# Matching a target minimum direct gap within crystals that contain tin

Using mBJ in VASP, the minimum direct gap was computed candidate by candidate to find, among 12 crystals that contain tin, one at 5.6 eV within 0.2 eV. The calculations were carried out on structures relaxed with LDA.

Each candidate is listed below together with its known mean atomic mass.

```
candidate,mean atomic mass (u)
TiSnPb2O6 (P4mm),68
SnPbTeS (R3m),121
SiGeSnO6 (P2),35
GeSnO3 (Amm2),48
HfSnPb2O6 (P4/mmm),81
SnPbO3 (Amm2),75
HfSiSnO6 (P2),47
Zn2GeSnO6 (R3),42
SnO2 (P4_2/nmc),50
SiSnPbO6 (P2),50
ZrSnPb2O6 (P4mm),72
Hg2SnSe4 (I-4),119
```

Earlier results for crystals that contain tin showed that those with a higher mean atomic mass mostly had a smaller minimum direct gap. This trend guided the choice of candidates.

For SnPbTeS, calculated first, the minimum direct gap came out as 1.5 eV.

This result was too low, so a crystal with a lower mean atomic mass was taken next: Zn2GeSnO6, with 42 u, gave 3.9 eV.

As the result was too low, SiGeSnO6 followed, with a lower mean atomic mass of 35 u. It gave 5.6 eV.

The search among crystals ended here, as this candidate matched the target within the tolerance.